# Setting the volume per atom of Pt (fcc) by strain along [110] under uniaxial stress

The goal is the strain along [110] under uniaxial stress at which Pt (fcc) has a volume per atom of 14.675 Å³, to within 0.004 Å³. Each run uses LDA in SIESTA. Runs are possible only at -2.4, -1.6, -0.8 and 0 %.

A first calculation at 0 % gives 14.723 Å³. The result is too high, and stretching a crystal usually gives it more volume. So -0.8 % is the next setting. It yields 14.705 Å³. Assuming a straight line through the last two runs, the target falls at about -2.13 %. The nearest setting, -2.4 %, gives 14.639 Å³. A linear estimate from the last two points gives about -1.53 %. We run the closest available setting, -1.6 %, and get 14.676 Å³. This is within the tolerance. The search ends.

Below is every run so far, listed in order of execution.

\begin{tabular}{lr}
\hline
strain (\%) & volume per atom (Å³) \\
\hline
0 & 14.723 \\
-0.8 & 14.705 \\
-2.4 & 14.639 \\
-1.6 & 14.676 \\
\hline
\end{tabular}